From 13 crystals of four elements, a crystal with a mean nearest-neighbour distance of 2.5187 Å, within 0.0100 Å, is to be found. Candidates are calculated singly with r2SCAN+D3(BJ) in VASP 6.6.1. The following table gives the mean atomic mass of each candidate, known in advance.

| candidate | mean atomic mass (u) |
|---|---|
| VMo3Te4S4 (Pm) | 81 |
| TaMoSe2S2 (P-6m2) | 83 |
| VWMo2S8 (Pm) | 57 |
| Ga2In2Sb3As (Pm) | 101 |
| W2Mo2SeS7 (Pm) | 72 |
| HfPtTeSe3 (Pm) | 123 |
| Bi3SbTe5S (Cm) | 142 |
| Ti2Nb2Te3Se5 (Pm) | 88 |
| ZrPtSe2S2 (P3m1) | 85 |
| Sc2AlB3N6 (P3m1) | 19 |
| VMo3Te5S3 (Pm) | 89 |
| WMo3Se2S6 (Cm) | 68 |
| Ti2Re2Se7S (P3m1) | 88 |

In choosing among the candidates, use is made of the observation that, for crystals of four elements, a higher mean atomic mass mostly goes with a larger mean nearest-neighbour distance.

The first candidate is W2Mo2SeS7, with a mean nearest-neighbour distance of 2.4103 Å. The result is too low. ZrPtSe2S2, whose mean atomic mass is higher at 85 u, follows and gives 2.5212 Å. This crystal is therefore the one that was sought, and the search ends.